Our aim is to find the pressure at which Co2SiO4 (spinel) has a lattice parameter a of 8.11 Å, within 0.01 Å. To this end we carry out a series of PBE calculations in VASP 6.6.1. We should keep in mind that runs are possible only at 0, 4, 8 and 12 GPa.

The first run, at 0 GPa, gives 8.16 Å. To correct a value that is too high, we use the fact that pressure usually shortens the lattice parameters. It points to 8 GPa as the next setting, for which we find 8.06 Å. A straight line through the last two runs reaches the target at about 4.0 GPa. The nearest available setting is 4 GPa, which gives 8.11 Å. That falls within the tolerance, so no further runs are needed, and the search is complete after three runs.